We wish to determine the share of Te replaced by S for which PbTe (rock salt) has a density of 7.796 g/cm³, allowing a tolerance of 0.030 g/cm³. Each trial is a calculation with revTPSS, carried out in VASP 6.6.1. Only the settings 0, 25, 50, 75 and 100 % may be used for runs. Intermediate values are not accessible.

We begin at 0 %, which yields 8.142 g/cm³. The first run was made at the extreme setting, and the value obtained is too high. Only settings on one side remain, so 25 % is taken next. It gives 7.968 g/cm³. A straight line through the last two runs reaches the target at about 50 %. The nearest available setting is 50 %, which gives 7.808 g/cm³. The result therefore meets the target within the tolerance. In total, three runs were needed.